Using PBEsol in VASP, runs at several settings of biaxial strain in the (010) plane are made until the density of Ni3IrSi4 (Pm) lies within 0.01 g/cm³ of 8.02 g/cm³. Runs can be done only at -1.5, -0.75, 0, +0.75 and +1.5 %.

The first run, at 0 %, gives 7.98 g/cm³. So far the result is too low, and stretching a crystal usually lowers its density. This points to -1.5 % as the next setting. It gives 8.06 g/cm³.

From the last two runs, a linear estimate gives about -0.75 %. Of the settings available, -0.75 % is nearest: 8.02 g/cm³. That result is close enough to the target of 8.02 g/cm³, and the search stops after three runs.